Using PET-MAD-S 1.6 in UPET, we calculated the shear modulus of one candidate at a time, looking among 11 crystals of space group I4/mmm that contain tantalum for a value of 32.13 GPa within 5.00 GPa. The table below lists the formation energy of each candidate, taken from earlier calculations.

```
candidate  formation energy (eV/atom)
HfTa2NbC4                       -0.83
Ta3NbRu4                        -0.33
Hf2TaC3                         -1.01
Ta2W3CN4                        -0.38
Ti2Ta3C5                        -0.89
Zr2Ta3C5                        -0.86
Hf4TaN5                         -1.73
TaNb6                            0.00
Hf6Ta                            0.11
Hf2Ta3C5                        -0.89
Zr2TaC2N                        -1.15
```

Earlier data on crystals of space group I4/mmm that contain tantalum showed a higher formation energy mostly paired with a lower shear modulus. The next candidate was chosen with this in mind. For the first candidate, Hf2TaC3, the calculation gave 164.58 GPa. Being too high, the result led to the choice of Hf6Ta, a crystal with a higher formation energy of 0.11 eV/atom, which yielded 34.09 GPa. The result was within the tolerance of the target, which identified this crystal as the one sought.